At which share of Lu replaced by Ti does the lattice parameter a of LuN (rock salt) reach 4.569 Å, to within 0.030 Å? Calculations with PBEsol in VASP answer the question. The available runs cover 0, 25, 50, 75 and 100 % and nothing in between.

A first run at 50 % returns 4.467 Å. The value is below the target. One point gives no direction, so we try 75 % next and get 4.338 Å.

A straight line through the last two runs reaches the target at about 30 %. The nearest available setting is 25 %, which gives 4.588 Å. The value meets the target of 4.569 Å within the tolerance. The search is complete after three runs.